The aim is to find the biaxial strain in the (111) plane giving Ba2ZrPbO6 (Fm-3m) an electronic permittivity of 5.16, accurate to 0.01. Each run is a PBEsol calculation in VASP. We can run calculations at -2, -1, 0, +1 and +2 % and at no other settings.

We start at 0 %, which gives 5.19.

This is above the target. With only one point, the direction is not yet clear, so we try +1 % next, which gives 5.24.

The linear estimate based on the last two results is about -0.6 %, so the next run is at -1 %, the nearest available setting. It gives 5.16.

This meets the target of 5.16 within the tolerance, so no further runs are needed.